I go through 13 crystals that contain zinc one by one, calculating the mean nearest-neighbour distance with PBEsol in VASP 6.6.1, until one is within 0.0300 Å of 2.3435 Å.

For all candidates the mean atomic mass is known beforehand, as listed here:

\begin{tabular}{lr}
\hline
candidate & mean atomic mass (u) \\
\hline
Zn4CdTe4Se (R-3m) & 96 \\
La2Zn6GeSn2 (Amm2) & 89 \\
Zn4SnO5 (Imm2) & 46 \\
MgZnHg2S4 (P3m1) & 77 \\
Zn2InAgSe4 (I-42m) & 84 \\
Mg2Zn3HgTe6 (P3m1) & 101 \\
Mg2ZnCdS4 (Cm) & 44 \\
ZnAuP3 (C2/m) & 71 \\
Zn8Se3S5 (P3m1) & 58 \\
Zn2Cd2Ge3SnO12 (R3) & 44 \\
Zn2RhRu (Heusler) & 84 \\
Zn4Bi3Sb (P-6m2) & 126 \\
Zn3Te2Se (P-3m1) & 88 \\
\hline
\end{tabular}

In earlier results for crystals that contain zinc, mean atomic masses and mean nearest-neighbour distances mostly rise together, a higher mean atomic mass with a larger mean nearest-neighbour distance. That guides which candidate I try. I start with Zn2RhRu: 2.5812 Å. That is above the target. I move to a lower mean atomic mass and take Zn8Se3S5 (58 u), which gives 2.3421 Å. It matches 2.3435 Å within the tolerance, so this is the crystal I wanted.